The question was which of 10 crystals of three elements had a volume per atom of 13.813 Å³, within 0.600 Å³. The volume per atom was calculated for one candidate at a time with optB88-vdW in CP2K.

Below, the already known mean atomic mass is listed for every candidate.

```
candidate	mean atomic mass (u)
Ti3W2Si3 (P6_3/mcm)	74.44
NaInO2 (R-3m)	42.45
HfNF (Pmn2_1)	70.50
In2PN (P-6m2)	68.66
Li2GaPd (F-43m)	47.51
Cs4As3Cl3 (Cm)	86.28
Cs2Pd3S4 (Fmmm)	79.26
PtSeS (P-3m1)	102.04
HfSi3O8 (C2/m)	32.56
CuSbS2 (R3m)	62.36
```

Earlier results for crystals of three elements showed that those with a higher mean atomic mass mostly had a larger volume per atom, and this guided the choice of candidates.

The calculation for HfSi3O8, the starting candidate, gave 9.038 Å³. A candidate with a higher mean atomic mass was needed because the result was too low. NaInO2, with 42.45 u, gave 12.921 Å³. From the last two results, a straight line gave a mean atomic mass of about 44.72 u for the target. Li2GaPd, at 47.51 u, was the nearest remaining crystal and gave 14.291 Å³. As this crystal met the target of 13.813 Å³, it was taken as the result of the search.